This entry documents a search for the biaxial strain in its plane at which In2PBr (single layer) attains a minimum direct gap of 1.28 eV (tolerance 0.01 eV), using GLLB-SC in GPAW. The crystal structures were relaxed beforehand with PBEsol. The search is restricted to the computed settings, namely -1.2, 0, +1.2 and +2.4 %.

The run at 0 %, the first of the series, gives 1.36 eV. The result lies above the target. To establish the direction, a second calculation is performed at +2.4 %, which yields 1.21 eV. A linear estimate from the last two results places the target near +1.3 %. The closest setting, +1.2 %, gives 1.28 eV. The search therefore ends, having required three runs in total.